Reaching a target mean nearest-neighbour distance in Sc2GaInO6 (R3) by varying the biaxial strain in the (0001) plane

The task is to find the biaxial strain in the (0001) plane that brings the mean nearest-neighbour distance of Sc2GaInO6 (R3) to 2.008 Å, within 0.002 Å. Each run is a SevenNet-l3i5 calculation in SevenNet 0.13.0. Runs are available only at -3.6, -2.4, -1.2 and 0 %.

The first run, at 0 %, gives 2.043 Å. So far the value is too high. We know that stretching a crystal usually moves its atoms apart. The search therefore moves to −1.2 %. The result is 2.031 Å. Draw a straight line through the last two results. It meets the target near −3.5 %. We run the nearest setting, −3.6 %, and get 2.009 Å. The target was 2.008 Å. This result lies within the tolerance, so we stop after three runs.